The task: among 13 crystals of space group P3m1, find one whose maximum zone-centre phonon frequency without LO shift is 701.75 cm⁻¹, within 20.00 cm⁻¹. We run PET-OMat-S in UPET for one crystal at a time. Earlier calculations give the volume per atom of each candidate. Here they are.

```
candidate	volume per atom (Å³)
ZnHgPbSe3	31.1
V4WCN4	9.1
TaMo7N8	10.2
AlGa4BN6	10.6
NbAl2Co8Ag	12.4
CdGeSbN	22.9
Hg5PbS6	28.4
Hg2TeS	31.9
Al3CuPt	15.7
TaVCN	10.1
Al2NiAu	15.1
Hg8Se3S5	28.4
TaGaGeC	16.4
```

Earlier results for crystals of space group P3m1 show that those with a larger volume per atom mostly have a lower maximum zone-centre phonon frequency without LO shift. We use this to guide the choice.

1. First candidate: Hg8Se3S5. Its maximum zone-centre phonon frequency without LO shift is 256.45 cm⁻¹.
2. The result is too low. We move to a smaller volume per atom and take Al2NiAu (15.1 Å³). It gives 367.28 cm⁻¹.
3. That is too low. So next we pick a crystal with a smaller volume per atom: V4WCN4, at 9.1 Å³. It gives 710.65 cm⁻¹.

So the search ends here, after three runs. This is the crystal we wanted.